The search covers 15 crystals of space group P222, with a target mean nearest-neighbour distance of 1.9040 Å and a tolerance of 0.0300 Å. The mean nearest-neighbour distance of one candidate at a time is calculated with MACE-MPA-0 in MACE.

The table below gives the known mean atomic mass of each candidate.

| candidate | mean atomic mass (u) |
|---|---|
| RbYCdN2 | 63.0 |
| GaInCdTe4 | 115.3 |
| CuAuHgI4 | 138.4 |
| HfTiNbGeO8 | 43.3 |
| NaCuHgI4 | 113.5 |
| CsRbY2Cd2N4 | 67.7 |
| GaInCdSe4 | 87.5 |
| KCuHgI4 | 115.8 |
| CuAgHgI4 | 125.7 |
| GaInCdS4 | 60.7 |
| ZrHfTiGeO8 | 43.2 |
| LiCuHgI4 | 111.2 |
| ZrHfNbGeO8 | 46.9 |
| CsYCdN2 | 72.4 |
| ScInCdSe4 | 84.0 |

As a guide, earlier data on crystals of space group P222 show that the mean nearest-neighbour distance is mostly larger for those whose mean atomic mass is higher.

The calculation for ZrHfNbGeO8, chosen first, gives a mean nearest-neighbour distance of 1.9413 Å.

Since the value exceeds the target, a crystal with a lower mean atomic mass is chosen next. This is ZrHfTiGeO8, at 43.2 u, which gives 1.9046 Å.

This matches the target within the tolerance, so this crystal is the one sought.